We have 13 crystals that contain germanium and want the one whose density is 5.8 g/cm³, give or take 0.3 g/cm³. Each candidate is calculated separately with PBE in GPAW 26.7.0. For each candidate the mean atomic mass is already available:

<table>
<tr><th>candidate</th><th>structure</th><th>mean atomic mass (u)</th></tr>
<tr><td>GeSnC2</td><td>R3m</td><td>54</td></tr>
<tr><td>HfSiGe2O8</td><td>P2</td><td>40</td></tr>
<tr><td>YRh2Ge2</td><td>I4/mmm</td><td>88</td></tr>
<tr><td>HfGeO4</td><td>F-43m</td><td>53</td></tr>
<tr><td>Si3GeSn4</td><td>Pmm2</td><td>79</td></tr>
<tr><td>CoWGe</td><td>P-62m</td><td>105</td></tr>
<tr><td>Ta5Ge3</td><td>I4/mcm</td><td>140</td></tr>
<tr><td>Si2Ge3Sn</td><td>Cm</td><td>65</td></tr>
<tr><td>Si2Ge3Sn3</td><td>P3m1</td><td>79</td></tr>
<tr><td>Pd2SiGe</td><td>P2_1/c</td><td>78</td></tr>
<tr><td>GeSnO3</td><td>cubic perovskite</td><td>48</td></tr>
<tr><td>NiPdSiGe</td><td>Pm</td><td>66</td></tr>
<tr><td>SiGe4Sn</td><td>P3m1</td><td>73</td></tr>
</table>

Earlier results for crystals that contain germanium show that those with a higher mean atomic mass mostly have a higher density. That is a useful guide when choosing the next candidate.

For CoWGe, the first one tried, the density is 12.8 g/cm³.

We are above the target, so I chose GeSnO3, which has a lower mean atomic mass (48 u). The calculation gives 6.0 g/cm³.

So this crystal is the one, found after two runs.